To see where the minimum direct gap of In2SiGeO7 (Cm) comes to 2.493 eV within 0.005 eV, I varied the strain along [010] under uniaxial stress and calculated each case with PBEsol in VASP 6.6.1. I can't choose the setting freely. The runs can be done at -2, -1, 0, +1 and +2 % and at no other values.

I started at 0 % and got 2.472 eV.

The value was below the target. Since a single run doesn't show the direction, I made a second one at −2 %, which gave 2.513 eV.

The last two runs, joined by a straight line, point to about −1.0 %. I went with −1 %, the closest I could do, which gave 2.495 eV.

This meets the target of 2.493 eV within the tolerance, and I ended the search after three runs.